**Tuning the strain normal to the plane of MgCdSiGeO6 (R3) through the biaxial strain in the (0001) plane**

At which biaxial strain in the (0001) plane does MgCdSiGeO6 (R3) reach a strain normal to the plane of 0.87 %, within 0.20 %? This is answered with PET-MAD-S 1.6 calculations in UPET 0.3.1. Only the settings -3, -1.5, +1.5 and +3 % are available for calculation.

At +3 %, the first run yields -1.73 %.

The search has so far given a value that is too low. We used the fact that a crystal that is stretched in a plane usually gets thinner across it to choose the next setting. That setting is +1.5 %. The result is -0.89 %.

A straight line through the last two runs reaches the target at about -1.6 %. The nearest available setting is -1.5 %, which gives 0.94 %.

This is within the tolerance. The search is complete.